Out of 10 crystals that contain boron, I wanted one whose mean nearest-neighbour distance came to 2.29 Å within 0.03 Å. I ran PBE calculations in VASP, one candidate after another. Here is the mean atomic mass for each candidate, which was known beforehand.

| candidate | structure | mean atomic mass (u) |
|---|---|---|
| Al2In3BN6 | P31m | 41.1 |
| AlB5Sb6 | P3m1 | 67.6 |
| ZrCr3B2 | P6/mmm | 44.8 |
| Al6GaBSb8 | P-42m | 76.0 |
| Sc4BN5 | C2/m | 26.1 |
| VB2 | P6/mmm | 24.2 |
| AlGaBP3 | P3m1 | 33.4 |
| Al2GaBSb4 | Pm | 77.7 |
| CoPdB2 | I-4m2 | 46.7 |
| B5PN4 | R3m | 14.1 |

For crystals that contain boron, a higher mean atomic mass had mostly gone with a larger mean nearest-neighbour distance in earlier results. I chose candidates with that in mind.

First I calculated Al6GaBSb8. Its mean nearest-neighbour distance was 2.58 Å.

The result was above the target, so the next candidate needed a lower mean atomic mass. I chose CoPdB2 (46.7 u), which gave 1.99 Å.

The last two points, on a straight line, pointed to a mean atomic mass of about 61.6 u. Among the remaining crystals, AlB5Sb6 with 67.6 u was closest. It gave 2.32 Å.

That matched the target of 2.29 Å within the tolerance, which made this crystal the answer.